One candidate at a time, PBEsol runs in VASP look for a crystal among 13 crystals of space group P3m1 with a minimum optical phonon frequency of 194.85 cm⁻¹, within 5.00 cm⁻¹. The mean nearest-neighbour distance of every candidate is known from earlier calculations and listed below.

```
candidate,mean nearest-neighbour distance (Å)
AlIn5As3P3,2.5362
CaGaGeH,2.0778
AlSbAs2,2.6541
LaScO3,2.1798
AlGa2Sb3,2.6518
InCu2Au,2.6006
Zn3Te2Se,2.5416
AlIn5Sb3As3,2.6616
Cd3Hg3Se5S,2.6210
YScInN3,2.3065
MgCd3Te2Se2,2.6895
TiMoN,2.0663
ZnCd5Se3S3,2.5157
```

Among crystals of space group P3m1, those whose mean nearest-neighbour distance is larger have mostly shown a lower minimum optical phonon frequency in earlier results. The search uses this as a guide.

First up is CaGaGeH, at 149.29 cm⁻¹. Since the result falls short of the target, the next candidate is chosen with a smaller mean nearest-neighbour distance. This is TiMoN, with a mean nearest-neighbour distance of 2.0663 Å, and its calculation yields 197.73 cm⁻¹. This crystal fits the target, so the search stops here.